Using PBE in GPAW 26.7.0, we look for the pressure at which the lattice parameter c of BaHfAl2O6 (R32) equals 13.1811 Å to within 0.0200 Å. Keep in mind that calculations are available only at 0, 3, 6 and 12 GPa, so the answer has to be one of these settings.

A first run at 0 GPa gives 13.2882 Å. So far the result is too high. Recall that pressure usually shortens the lattice parameters. Following that, we try 3 GPa next and obtain 13.1836 Å. The result lies within the tolerance, and we are done.